Of 9 crystals that contain vanadium, the one whose formation energy equals −2.92 eV/atom to within 0.09 eV/atom is to be identified. Calculations are done singly, with r2SCAN+D3(BJ)-ATM using the unnamed plane-wave code.

The table below lists the volume per atom of the candidates, taken from previous calculations.

| candidate | volume per atom (Å³) |
|---|---|
| YV2InO8 (I-4) | 11.29 |
| V2O5 (Pmmn) | 12.49 |
| ZrTi2VSi4 (Pmmm) | 14.69 |
| YV2AlO8 (I-4) | 10.46 |
| BiVO4 (I4_1/a) | 12.61 |
| VGe2 (P6_222) | 14.25 |
| TiV2RuO8 (Imm2) | 10.06 |
| BiVO4 (I4_1/amd) | 14.22 |
| YV2GaO8 (I-4) | 10.70 |

In earlier work on crystals that contain vanadium, crystals with a larger volume per atom have mostly shown a higher formation energy. The next candidate is chosen with this in mind.

Starting with YV2GaO8, the result was −2.68 eV/atom. Too high. Following the rule of thumb, YV2AlO8 was chosen next for its smaller volume per atom of 10.46 Å³, and it gave −2.89 eV/atom. This identifies the crystal in question, and no further candidates were examined.